This workflow searches 14 crystals that contain ruthenium for one whose formation energy equals −0.393 eV/atom to within 0.080 eV/atom, calculating candidates one after another with r2SCAN in the unnamed code.

As a starting point, the workflow draws on earlier calculations of the mean nearest-neighbour distance, listed here for every candidate.

| candidate | mean nearest-neighbour distance (Å) |
|---|---|
| Ba2NbRuO6 (P4/mmm) | 2.1605 |
| NiRuGe2 (P2_1) | 2.4148 |
| AlRu7 (Fm-3m) | 2.6791 |
| TiIrRuW (P4mm) | 2.5710 |
| Rh2Ru5 (C2/m) | 2.6522 |
| KLaRu2O6 (Amm2) | 2.0773 |
| AlGaRu2 (P4/mmm) | 2.5887 |
| AgRhRu2 (P3m1) | 2.6382 |
| Ru4W (I4/m) | 2.6541 |
| Ti2CuRu (P4/mmm) | 2.6488 |
| Ru2SiGe (P4/mmm) | 2.5657 |
| HfRuWC (P-6m2) | 2.3144 |
| VFeRu2 (Heusler) | 2.5822 |
| TiAgIrRu (P3m1) | 2.6869 |

Among crystals that contain ruthenium, earlier results show that those with a larger mean nearest-neighbour distance mostly have a higher formation energy. This guides the choice of the next candidate.

The first candidate is Rh2Ru5, whose formation energy comes out as 0.067 eV/atom.

This is too high, so the next candidate should have a smaller mean nearest-neighbour distance. The choice is TiIrRuW, whose mean nearest-neighbour distance is 2.5710 Å, and it gives −0.226 eV/atom.

From the last two points, a linear estimate suggests a mean nearest-neighbour distance of roughly 2.5247 Å. The candidate nearest to this is Ru2SiGe, with 2.5657 Å, and its result is −0.407 eV/atom.

With this value the crystal meets the requirement, and no further candidates need to be calculated.